### Determination of the strain along [001] under uniaxial stress at which Ti4Ta3VC8 (C2/m) attains a specified mean nearest-neighbour distance

This entry documents a search for the strain along [001] under uniaxial stress at which Ti4Ta3VC8 (C2/m) attains a mean nearest-neighbour distance of 2.1465 Å (tolerance 0.0010 Å), using r2SCAN in VASP. Calculations are available only at the following settings: -2.4, -1.2, 0, +1.2 and +2.4 %.

At 0 %, the initial calculation yields 2.1680 Å.

As stretching a crystal usually moves its atoms apart, and the value obtained so far was too high, the search continued with -2.4 %. The result was 2.1472 Å. The result is close enough to 2.1465 Å, so no further runs are needed. The search took two runs.